A crystal with a chosen elastic constant C44 among crystals with the cubic perovskite structure

One candidate at a time, MACE-MPA-0 calculations in MACE 0.3.16 give the elastic constant C44 of 11 crystals with the cubic perovskite structure, until one reaches 28.82 GPa within 4.00 GPa.

For each candidate, the volume per atom is already known from previous calculations:

\begin{tabular}{lr}
\hline
candidate & volume per atom (Å³) \\
\hline
SiPbO3 & 10.72 \\
SrHfSe3 & 28.04 \\
SrZrO3 & 14.78 \\
CaGeO3 & 10.86 \\
AlGaO3 & 10.23 \\
SrTiO3 & 12.26 \\
SrNbO3 & 13.57 \\
LaAlO3 & 11.10 \\
RbMnF3 & 16.24 \\
SrHfO3 & 14.20 \\
CsSbO3 & 14.70 \\
\hline
\end{tabular}

For crystals with the cubic perovskite structure, previous calculations show a trend: as the volume per atom rises, the elastic constant C44 mostly falls. A larger volume per atom therefore suggests a lower elastic constant C44.

The first candidate is SiPbO3, with an elastic constant C44 of 167.08 GPa. To lower the result, we choose SrHfSe3, whose volume per atom of 28.04 Å³ is larger. The calculation gives 19.57 GPa. Since the value falls short of the target, RbMnF3 follows, with a smaller volume per atom of 16.24 Å³. It yields 31.30 GPa. Its value matches the target of 28.82 GPa within the tolerance, so this is the crystal the search looked for.